# Effective hole mass of ScGeBiTe4 (single layer) versus biaxial strain in its plane: search for a target value

The aim is to find the biaxial strain in its plane at which the effective hole mass of ScGeBiTe4 (single layer) reaches 0.392 mₑ, within 0.006 mₑ. Calculations with HSEsol in VASP are used. The underlying structures come from a prior relaxation with HSE06. Runs can be made at 0, +0.5, +1 and +1.5 % and at no other settings.

A first run at +1 % gives 0.463 mₑ. Too high, and the direction is not yet known. A probe at 0 % gives 0.388 mₑ.

This is within tolerance of the target, 0.392 mₑ, and the search ends after two runs. An interpolation between runs gives about +0.053 % for exactly 0.392 mₑ.